This brief searches 12 crystals that contain zirconium for one whose mean nearest-neighbour distance is 2.6007 Å, to within 0.0300 Å. Each candidate is calculated in turn with PET-OMat-S, using UPET.

Each candidate is listed here with its mean atomic mass, which needs no new calculation.

| candidate | structure | mean atomic mass (u) |
|---|---|---|
| ZrCr2 | P6_3/mmc | 65 |
| Zr2Si3Sb | C2/m | 65 |
| ZrGe5Pb4 | I-4 | 128 |
| ZrHf3Se8 | P2/m | 105 |
| BaSrZrSnO6 | F-43m | 53 |
| ZrNiGe2 | P4/nmm | 74 |
| ZrHfAs4 | Pmn2_1 | 95 |
| Zr5SnN6 | C2/m | 55 |
| ZrSiGe4N8 | C2/m | 37 |
| Zr2HfMoO8 | Pmm2 | 49 |
| ZrSiC2 | P3m1 | 36 |
| Zr2TiWN4 | P4/mmm | 59 |

Within crystals that contain zirconium, those with a higher mean atomic mass have mostly shown a larger mean nearest-neighbour distance in earlier results, and this guides the search.

Calculating Zr5SnN6 first gives a mean nearest-neighbour distance of 2.2605 Å. Since the value is too low, we turn to ZrHfAs4, with a higher mean atomic mass of 95 u. The result is 2.7332 Å. Next comes ZrNiGe2, whose mean atomic mass of 74 u is closest to the linear estimate of 84 u. Its result is 2.5897 Å. With this result, the search has found its crystal after three runs.